We sought the biaxial strain in the (110) plane at which the density of NiSi2 (fluorite) reaches 4.631 g/cm³ within 0.006 g/cm³, using MACE-MPA-0 calculations in MACE. Calculations are available only at the following settings: 0, +1, +2 and +3 %.

The first setting, 0 %, gives a value of 4.721 g/cm³.

It is known that stretching a crystal usually lowers its density. As the value so far was too high, the search moved to +2 %, where the result was 4.635 g/cm³.

The tolerance is thus satisfied, and the search terminates after two runs.